Question: which biaxial strain in the (100) plane brings the mean nearest-neighbour distance of ZrTi3O8 (Cm) to 1.8625 Å, within 0.0009 Å? Method: LDA in CP2K 2026.2. No setting other than 0, +0.8, +1.6 and +2.4 % is open for a run.

The search starts at +1.6 %. The result there is 1.8693 Å.
A value that is too high calls for a change of setting. It is known that stretching a crystal usually moves its atoms apart. This points to +0.8 %. With +0.8 %, the value is 1.8650 Å.
A straight line through the last two runs reaches the target at about +0.33 %. The nearest available setting is 0 %. It gives 1.8604 Å.
The search ends without a match. The target of 1.8625 Å falls between the results for the neighbouring settings 0 % and +0.8 %. Neither result is within the tolerance. The best is 0 %, with 1.8604 Å. A straight line between them would reach the target at about +0.37 %.

The complete set of runs is tabulated here in sequence.

```
strain (%)	mean nearest-neighbour distance (Å)
1.6	1.8693
0.8	1.8650
0	1.8604
```